At which pressure does the lattice parameter c of Ti6NbN7 (R-3m) come to 52.03 Å, to within 0.03 Å? We answer this question with PET-OMat-S calculations in UPET. The admissible settings for a run are 0, 3, 6 and 9 GPa. No other values can be treated.

A first calculation at 0 GPa gives a value of 52.23 Å.

We know from physics that pressure usually shortens the lattice parameters. With the present value too high, the appropriate next setting is 3 GPa, and the calculation there gives 52.04 Å. The result therefore meets the target within the tolerance. In total, two runs were needed.